### Searching among crystals of space group I-4m2 for a chosen Young's modulus

Which of 10 crystals of space group I-4m2 has a Young's modulus of 81 GPa, within 4 GPa? Calculations with PBEsol in VASP, one candidate at a time, can find out. Previous calculations supply the mean nearest-neighbour distance for all of the candidates, collected here.

```
candidate    mean nearest-neighbour distance (Å)
Al8Sb4As3P                                 2.507
Al2InSbAs2                                 2.543
Al2InAs2N                                  2.254
Hg3Se2S                                    2.610
Al2Ga2B3As7                                2.249
LaTaSi2O8                                  1.744
Zn2CdO3                                    2.015
Al2GaAsP2                                  2.385
Be2Cd3TeS4                                 2.343
Cd3Te2Se                                   2.734
```

Earlier results for crystals of space group I-4m2 show that those with a larger mean nearest-neighbour distance mostly have a lower Young's modulus, which helps guide the choice.

First up is LaTaSi2O8, with a result of 194 GPa. Above the target, then. Next in line is Al2GaAsP2, chosen for its larger mean nearest-neighbour distance of 2.385 Å, and it gives 115 GPa. By a linear estimate from the last two results, the target lies near a mean nearest-neighbour distance of 2.661 Å. The closest remaining candidate is Hg3Se2S, at 2.610 Å, which yields 40 GPa. A straight line through the last two results puts the target at a mean nearest-neighbour distance of about 2.487 Å. Of the candidates left, Al8Sb4As3P comes nearest (2.507 Å), and it gives 86 GPa. Going by a straight line through the last two results, the target should sit at a mean nearest-neighbour distance of about 2.518 Å. Next comes Al2InSbAs2 (2.543 Å), giving 79 GPa. This is the crystal the search was looking for, found after five runs.